**What strain along [110] under uniaxial stress brings the volume per atom of Cr3Ge (Pm-3n) to a target value**

Which strain along [110] under uniaxial stress brings the volume per atom of Cr3Ge (Pm-3n) to 11.44 Å³, give or take 0.01 Å³? The calculations below, done with PET-OMAD-S in UPET, settle it. Keep in mind that calculations could only be done for -3, -2, -1 and 0 %.

First try: 0 %, which gives 11.60 Å³.
Here the physics helps: stretching a crystal usually gives it more volume. With the current value too high, the search moves to -1 %, giving 11.55 Å³.
Linearly, the last two runs point to about -3.2 %. I used -3 %, the nearest setting, and got 11.44 Å³.
Close enough: the result is within tolerance, and three runs were needed in total.